Which of 11 crystals that contain gallium has a minimum direct gap of 2.4 eV, to within 0.1 eV? The minimum direct gap is calculated with PBE+D3 in CP2K, one candidate at a time.

The following table lists the mean nearest-neighbour distance of the candidates, as found in earlier calculations.

```
candidate       mean nearest-neighbour distance (Å)
GaInP2 (P3m1)                                  2.43
AlGa3O6 (Cm)                                   1.88
Al2GaP3 (P3m1)                                 2.37
GaIn2P3 (Imm2)                                 2.44
LuGa3O6 (Cm)                                   1.91
AlGa3AsP3 (Cm)                                 2.38
MgGa2N2 (R-3m)                                 2.08
GaAlAs2 (P3m1)                                 2.47
GaAl3N4 (Cm)                                   1.90
ZnGa2S4 (I-4)                                  2.31
GaInSe2 (R3m)                                  2.58
```

Previous results for crystals that contain gallium suggest that a larger mean nearest-neighbour distance generally accompanies a smaller minimum direct gap. The choice of candidate is guided by this. Starting with GaInSe2, the calculation gives 0.2 eV. That is too low, so we turn to a crystal with a smaller mean nearest-neighbour distance: MgGa2N2, whose mean nearest-neighbour distance is 2.08 Å. It gives 1.5 eV. The result is below the target. The next candidate should have a smaller mean nearest-neighbour distance, and AlGa3O6, at 1.88 Å, gives 2.5 eV. This is the crystal we were looking for, so the search ends here.